### Searching crystals of space group P4/mmm for a set density

Which of 14 crystals of space group P4/mmm had a density of 6.2 g/cm³, within 0.2 g/cm³? We calculated one candidate after another with SevenNet-0 in SevenNet. Each candidate's mean atomic mass, known beforehand, is listed here.

```
candidate,mean atomic mass (u)
Sr2ZrNbO6,46
Sr2HfRuO6,55
Sc2GaInN4,41
TaPb2BiO6,90
Sr2TiPbO6,53
BaSn2PbO6,68
LaYSc2O6,41
MgZrAl2O6,27
ZrTaPb2O6,78
CdSnSe2,97
Ca2TiCrO6,28
KHf2BiO6,70
CaMgO2,24
Sb,122
```

The choice was guided by earlier results for crystals of space group P4/mmm: a higher mean atomic mass mostly went with a higher density.

1. The density of MgZrAl2O6, the first candidate, was 4.5 g/cm³.
2. Too low: the next choice was Sr2TiPbO6, whose mean atomic mass was higher at 53 u. The result was 6.3 g/cm³.

This was the crystal being looked for, and the search ended there.